The question is at which uniaxial strain along x the pressure of Zr (hcp) reaches 2.8 GPa, within 0.3 GPa. We answer it with PBE calculations in the unnamed code. For this question, the choice is limited to -3, -2, -1.5, -1, -0.5, +0.5, +1, +1.5, +2, +2.5 and +3 %, since those are the only settings at which runs are possible.

The first run, at +0.5 %, gives -0.5 GPa. At this point the result is too low. It is known that stretching a crystal lowers the pressure in it. Following that, the next run uses -3 %, and the value there is 2.8 GPa. That result is close enough to the target, and the search ends.